Question: which biaxial strain in the (11-20) plane gives Al2GaN3 (P3m1) a minimum direct gap of 4.421 eV, within 0.030 eV? It is answered by runs with HSE06@PBE in GPAW. All structures come from an earlier relaxation with PBEsol, a different method. At settings other than -1, 0, +1 and +2 %, no runs are possible.

To begin, +2 % is tried, giving 3.922 eV. Result of the first run: too low, at an extreme setting. That leaves the settings on one side only. Next: 0 %, which gives 4.343 eV. Further in the same direction, at -1 %, the result is 4.432 eV. The search therefore ends here, after three runs, with a result close enough to 4.421 eV. An interpolation between the runs puts exactly 4.421 eV at about -0.88 %.